**Selecting by formation energy among crystals that contain molybdenum**

My question here is which of 10 crystals that contain molybdenum reaches a formation energy of -0.122 eV/atom, with a tolerance of 0.030 eV/atom. I answered it by calculating candidates one after another with PBEsol in GPAW.

From earlier calculations, the mean nearest-neighbour distance of each candidate is already known. I list these values in the following table.

```
candidate          mean nearest-neighbour distance (Å)
MoN (P6_3mc)                                      2.13
HfMoN2 (Pmmn)                                     2.18
VMo7 (P4/mmm)                                     2.69
ZrVMoSi6 (P2)                                     2.52
NbMoN2 (I4_1/amd)                                 2.15
VMo2 (I4/mmm)                                     2.65
Mn5Ir2Mo (Amm2)                                   2.47
Mo2SiGe3 (Amm2)                                   2.64
Mo3AsP2 (R32)                                     2.46
MoTeN3F3 (Cm)                                     1.67
```

To choose among the candidates, I rely on a trend seen in earlier results for crystals that contain molybdenum: where the mean nearest-neighbour distance is larger, the formation energy is mostly higher as well. The first candidate is MoN, with a formation energy of -0.619 eV/atom. As the value is too low, I went on to ZrVMoSi6, whose mean nearest-neighbour distance of 2.52 Å is larger. The calculation gives -0.560 eV/atom. Since the value falls short of the target, the next candidate should have a larger mean nearest-neighbour distance. I chose VMo7 (2.69 Å) and obtained -0.058 eV/atom. On a linear estimate, the target corresponds to a mean nearest-neighbour distance of about 2.67 Å. Among the candidates not yet tried, VMo2 is closest with 2.65 Å. Its result is -0.125 eV/atom. That matches the target of -0.122 eV/atom, and the search among the crystals is complete.